At which biaxial strain in the (001) plane does the density of Ta2O5 (C2/m) come to 8.043 g/cm³, within 0.007 g/cm³? I tried to answer this with LDA calculations in Quantum ESPRESSO. Only the following settings could be computed: -1.5, -1, -0.5 and 0 %.

The first calculation, at -1.5 %, comes out at 8.092 g/cm³. So far the value was too high. It is well established that stretching a crystal usually lowers its density, so the next setting to try was -0.5 %, and it gave 8.022 g/cm³. Fitting a straight line to the last two runs points to about -0.80 %. The nearest setting, -1 %, gives 8.057 g/cm³. In the end no setting did the job. -1 % and -0.5 % are neighbours in the range, and the target of 8.043 g/cm³ lies between their results, but neither lands within the tolerance. The closer of the two is -1 %, with 8.057 g/cm³. A straight line between them would reach the target at about -0.80 %.

The following table collects each of the runs mentioned so far, from first to last.

| strain (%) | density (g/cm³) |
|---|---|
| -1.5 | 8.092 |
| -0.5 | 8.022 |
| -1 | 8.057 |